## Notes on pressure and the target lattice parameter c of MgSiN2 (I-42d)

Question: at which pressure does the lattice parameter c of MgSiN2 (I-42d) reach 8.0119 Å, within 0.0100 Å? Calculations with SevenNet-l3i5 in SevenNet are used to find out. Calculations are limited to 0, 2.5, 5 and 7.5 GPa.

Run 1, at 7.5 GPa, yields 7.9240 Å.

Current value too low. As pressure usually shortens the lattice parameters, 5 GPa is the setting to try now. It gives 7.9849 Å.

The step helped but fell short. Next is 2.5 GPa, with 8.0424 Å.

Neither 2.5 GPa nor 5 GPa comes within the tolerance, though 8.0119 Å lies between their results and no setting lies between them. Nearest: 5 GPa, with 7.9849 Å. Drawing a straight line between the results gives about 3.8 GPa.